The aim is to identify the biaxial strain in the (0001) plane for which LaLuBiAs (R3m) exhibits a volume per atom of 28.74 Å³ within 0.06 Å³. The calculations employ PBEsol as implemented in VASP 6.6.1. Runs could be performed exclusively at -1.5, 0, +1.5 and +3 %, and no intermediate settings were considered.

The search starts at 0 % and returns 28.36 Å³. The current value is too low. As stretching a crystal usually gives it more volume, the appropriate next setting is +1.5 %, for which the calculation returned 28.76 Å³. With this result inside the tolerance, the search is complete after two runs in total. An interpolation between the calculated points places exactly 28.74 Å³ at about +1.42 %.